Memo: which of the crystals that contain chlorine meets the wanted mean nearest-neighbour distance

Out of 8 crystals that contain chlorine, I want one whose mean nearest-neighbour distance comes to 3.210 Å within 0.040 Å. The calculations use MS2 in GPAW 26.7.0, and I do them for one candidate at a time.

The mean atomic mass is already known for every candidate and is listed below.

| candidate | mean atomic mass (u) |
|---|---|
| RbCl (rock salt) | 60.46 |
| TlCl (rock salt) | 119.91 |
| CuCl (zinc blende) | 49.50 |
| CsCl (P6_3/mmc) | 84.18 |
| LiCl (rock salt) | 21.20 |
| In2BrCl (R-3m) | 86.25 |
| Be2GaN2Cl (P-6m2) | 25.20 |
| CuCl (wurtzite) | 49.50 |

For crystals that contain chlorine, earlier results link a higher mean atomic mass to a larger mean nearest-neighbour distance in most cases. That guided which candidate I took. First run: CuCl (zinc blende), giving 2.328 Å. Below the target, so next comes In2BrCl, whose mean atomic mass is higher at 86.25 u. It gives 3.202 Å. This crystal meets the criterion, so I stopped after two runs.